We want to find the strain along [001] under uniaxial stress at which the minimum direct gap of BaZr2PbO6 (Pmm2) comes to 3.636 eV, to within 0.007 eV, and use LDA calculations in VASP for this purpose. We cannot choose the setting freely, because runs are possible only at -1.5, 0, +1.5 and +3 %.

We start at 0 % and obtain 3.562 eV.

That is too low, and a single run does not show which way to move, so a second run follows at +3 %. It gives 3.634 eV.

This agrees with the target within the tolerance, which concludes the search.